# Finding the right pressure for the lattice parameter a of Si7Ge (Pmm2)

The aim was a lattice parameter a of 3.8611 Å for Si7Ge (Pmm2), within 0.0030 Å, by adjusting the pressure. All runs were PET-OMat-S calculations in UPET 0.3.1. I should mention that I'm limited to 0, 1, 2, 3 and 4 GPa, and runs at any other setting aren't possible.

Starting at 4 GPa, I obtained 3.8337 Å.

So far the value had come out too low. As pressure usually shortens the lattice parameters, the sensible next step was 3 GPa, and that run gave 3.8471 Å.

Going by a straight line through the two most recent runs, the target should lie near 2.0 GPa. I used the nearest available setting, 2 GPa, which gave 3.8609 Å.

That falls within the tolerance, so no further runs were needed.